**Picking one of the crystals that contain aluminium by its minimum direct gap**

We have 11 crystals that contain aluminium. We want one with a minimum direct gap of 0.428 eV, give or take 0.100 eV. Each candidate is calculated separately with rev-vdW-DF2 in CP2K 2026.2.

We already know the volume per atom for every candidate from earlier calculations. Here they are.

| candidate | volume per atom (Å³) |
|---|---|
| Al2Ga2SbAs3 (P-4m2) | 25.2 |
| InAlSb2 (P-4m2) | 33.1 |
| Al2SbP (P-4m2) | 25.1 |
| AlIn3N4 (R-3m) | 11.9 |
| Al3SbAsP (Imm2) | 24.6 |
| ScAlN2 (R-3m) | 9.9 |
| BaZrAl2O6 (P2_1/m) | 14.2 |
| Al2O3 (R-3c) | 8.7 |
| AlIn4AsP4 (Imm2) | 25.8 |
| Al2SeS (P-6m2) | 23.5 |
| GaAl3N4 (Pm) | 10.9 |

We can use earlier results for crystals that contain aluminium. In these, a larger volume per atom usually comes with a smaller minimum direct gap. So the volume per atom helps us choose.

Our first choice is BaZrAl2O6. For it we obtain 2.568 eV. The target is lower than this. We move to a crystal with a larger volume per atom. That is Al2SbP, at 25.1 Å³. The result is 0.652 eV. A straight line through the last two results puts the target at a volume per atom of about 26.4 Å³. Of the remaining candidates, AlIn4AsP4 comes nearest (25.8 Å³), and it gives 0.462 eV. Here we have found the crystal we were looking for. No more candidates need checking.